# Matching a wanted bulk modulus within a set of crystals of space group R3m

The aim is to find, among 9 crystals of space group R3m, a crystal whose bulk modulus is 280.8 GPa to within 7.0 GPa. Candidates are calculated one after another using PET-OMAD-S in UPET.

Earlier calculations provide the volume per atom for every candidate, as given in the following table.

<table>
<tr><th>candidate</th><th>volume per atom (Å³)</th></tr>
<tr><td>GaInAs2</td><td>25.5</td></tr>
<tr><td>ZrVWC2</td><td>11.9</td></tr>
<tr><td>Si5Ge2Sn3</td><td>24.4</td></tr>
<tr><td>Ag4HgRh2Si</td><td>15.6</td></tr>
<tr><td>Si3Ge7</td><td>21.8</td></tr>
<tr><td>AlIn4Sb2As3</td><td>29.6</td></tr>
<tr><td>In3Au2Sn</td><td>23.6</td></tr>
<tr><td>Mg3Cd4Se5S2</td><td>26.3</td></tr>
<tr><td>Ti2TaNbN4</td><td>9.9</td></tr>
</table>

In earlier results for crystals of space group R3m, the volume per atom and the bulk modulus mostly move in opposite directions, so that a larger volume per atom tends to accompany a lower bulk modulus. This informs the choice of candidate. For the first candidate, In3Au2Sn, the bulk modulus comes out as 67.7 GPa. Being too low, the last result points to a smaller volume per atom. ZrVWC2, with 11.9 Å³, is calculated next and gives 227.2 GPa. The last value being too low, Ti2TaNbN4 follows, with a smaller volume per atom of 9.9 Å³. It returns 283.8 GPa. This crystal therefore meets the requirement, and the search concludes after three runs.